This section follows a search for the strain along [010] under uniaxial stress at which the effective electron mass of Y2TaNbO8 (P2) equals 3.443 mₑ within 0.030 mₑ, using PBE in VASP. Runs exist for -3, -1.5, 0, +1.5 and +3 % and for no other settings, so the question has to be answered on this grid.

Our first run is at 0 %. It gives 3.663 mₑ. This value lies above the target. One run alone does not tell us in which direction to go, so we try +3 % next and obtain 3.284 mₑ.

From a straight line through the two latest points, the target should lie near +1.7 %. The closest setting available, +1.5 %, yields 3.443 mₑ. This result is close enough to the target of 3.443 mₑ, and the search stops after three runs.